I searched for the biaxial strain in the (0001) plane that gives LaYSc2O6 (P-3m1) a volume per atom of 14.290 Å³, accepting a deviation of 0.010 Å³. All runs used PBE with GPAW 26.7.0. Runs are possible at -1.5, -1, -0.5 and 0 % and at no other settings.

At −0.5 %, the calculation gives 14.394 Å³. Because stretching a crystal usually gives it more volume, and the current value is too high, the appropriate next step is −1 %. The run there gives 14.322 Å³.

The last step went the right way but not far enough, so the next run was at −1.5 %, further on. It gave 14.250 Å³. The search ends without a suitable setting. The target of 14.290 Å³ lies between the results for −1.5 % and −1 %, which are neighbouring settings, but neither result falls within the tolerance. The closer of the two is −1 %, with 14.322 Å³. A linear interpolation between the two results reaches the target at roughly −1.22 %.